At which biaxial strain in the (0001) plane does the density of WSe2 (P6_3/mmc) come to 9.112 g/cm³, within 0.020 g/cm³? I answered this with PBE+D3(BJ) calculations in GPAW 26.7.0. Runs can be done at 0, +1, +2 and +3 % and at no other setting.

I began with a run at 0 % and got 9.553 g/cm³. The value so far is too high. Since stretching a crystal usually lowers its density, I moved to +1 %, which gave 9.400 g/cm³. A linear estimate from the last two runs points to about +2.9 %. I used +3 %, the closest available setting, and it gave 9.106 g/cm³. This run meets the target. The answer is +3 %, with 9.106 g/cm³, found in three runs.